## Finding the biaxial strain in the (0001) plane that gives CoTe (NiAs type) the mean nearest-neighbour distance we want

Which biaxial strain in the (0001) plane gives CoTe (NiAs type) a mean nearest-neighbour distance of 2.580 Å, to within 0.002 Å? We find out by calculating with r2SCAN+SOC in the unnamed plane-wave code. The settings we can actually compute are -1.5, -0.75, 0, +0.75 and +1.5 %, and that is the full list.

We begin with 0 %, which gives 2.600 Å.

Right now we are too high. Here the physics helps: stretching a crystal usually moves its atoms apart. That points us to −1.5 %, which gives 2.581 Å. Close enough: the result sits within the tolerance, so the search ends here.